### Reaching a target in-plane stress in SiC (P3m1) through the biaxial strain in the (0001) plane

The question is at which biaxial strain in the (0001) plane the in-plane stress of SiC (P3m1) reaches -4.600 GPa, within 0.900 GPa. I answered it with MACE-MPA-0 calculations in MACE. Calculations can only be done at -1.6, -0.8, +0.8 and +1.6 %.

I started at +0.8 %, which gives 4.487 GPa. So far the value is too high. The next setting follows from the fact that more stretching needs more tensile stress, which points to -1.6 %. Its result is -9.541 GPa.

From the last two runs, a linear estimate lands at about -0.75 %. At -0.8 %, the closest setting available, the result is -4.661 GPa. That meets the target within the tolerance, and the search ends there.